### Searching crystals of space group P4mm for a set density

Among 10 crystals of space group P4mm, the aim was a density of 2.74 g/cm³ to within 0.20 g/cm³. Each candidate was calculated in turn with PBE in VASP. The table gives the mean atomic mass of each candidate, known in advance.

```
candidate,mean atomic mass (u)
InP2N3,36.46
ScHfS3,63.93
Cd2SbO2,75.72
GaBiSe3,103.12
SmTa3Cl2,127.35
BiS,120.52
Ti2B3,25.63
Si2BO3,19.16
DyBe,85.76
Ga2Ge3O,62.22
```

In earlier results for crystals of space group P4mm, the density was mostly higher when the mean atomic mass was higher. The candidates were chosen with this in mind. First, SmTa3Cl2 was calculated and gave 9.29 g/cm³. To bring the value down, we picked Si2BO3, with a lower mean atomic mass of 19.16 u, and obtained 2.68 g/cm³. After two runs, Si2BO3 gave 2.68 g/cm³ and met the target.